The aim is to find the biaxial strain in the (001) plane at which the in-plane stress of NiPS3 (C2/m) reaches 1.8 GPa, within 0.2 GPa, using PBE+D3(BJ) calculations in GPAW 26.7.0. Runs are possible only at the following settings: -1, -0.5, +0.5 and +1 %.

A first run at -0.5 % comes out at -0.9 GPa.

The value so far is too low. Because more stretching needs more tensile stress, the next run uses +1 %, which gives 1.8 GPa. The search is complete after two runs, since the value meets the tolerance.